The task: find, among 16 crystals that contain tungsten, a crystal whose formation energy equals -1.96 eV/atom to within 0.10 eV/atom. PBEsol calculations in GPAW 26.7.0 handle one candidate at a time. The table below lists the mean nearest-neighbour distance for each candidate, taken from earlier calculations.

```
candidate  structure  mean nearest-neighbour distance (Å)
Ta3W3C5           Cm                                2.140
CoW             Pmma                                2.573
Cd2RhW       Heusler                                2.777
WMoSi3Ge          Pm                                2.595
WSi2GeO8          P3                                1.667
Hf2Ta2WC5       Imm2                                2.224
WSe3          P4/nmm                                2.339
WMo3            R-3m                                2.715
Ba2WTeO8         I-4                                1.959
W2MoSi6         Fmmm                                2.593
Al5NiW2       P4/mmm                                2.647
Pd2W3Si4        C2/m                                2.558
CuW        CsCl type                                2.601
TaNbW2Si8       Cmm2                                2.632
WSeO6           P4mm                                1.718
FeNiW4B4        C2/m                                2.087
```

For crystals that contain tungsten, earlier results link a larger mean nearest-neighbour distance mostly to a higher formation energy. We pick candidates with this in mind.

We start with WSe3, which gives 0.23 eV/atom.

The result exceeds the target. Next comes WSi2GeO8, whose mean nearest-neighbour distance is smaller at 1.667 Å, and it yields -1.95 eV/atom.

With this the target -1.96 eV/atom is reached, and this crystal is our answer. The search uses two runs.